The question is simple to state: what biaxial strain in the (001) plane gives TaSiGe (I4mm) a density of 9.76 g/cm³, to within 0.02 g/cm³? Calculations with PBE in GPAW provide the answer. I can only run the calculation at the following settings: -0.75, 0, +0.75 and +1.5 %.

A run at +0.75 % comes first, and it yields 9.86 g/cm³.

My result is too high at this point. Since stretching a crystal usually lowers its density, the next setting should be +1.5 %. It gives 9.75 g/cm³. That is close enough to the target of 9.76 g/cm³, and I stop after two runs.